The question is which uniaxial strain along z gives TiO2 (rutile) a pressure of -3.2 GPa, to within 0.3 GPa, and it is answered by LDA calculations in the unnamed code. Calculations are available only at +0.6, +1.2, +1.8, +2.4 and +3 %, so the answer has to be chosen from among these settings.

The search opens with a run at +0.6 %, which gives -1.7 GPa. We know that stretching a crystal lowers the pressure in it. With the value so far too high, this tells us to continue with +1.2 %, and that run yields -3.4 GPa.

With this result inside the tolerance, the search is finished. By interpolation between the runs, the exact target of -3.2 GPa corresponds to about +1.129 %.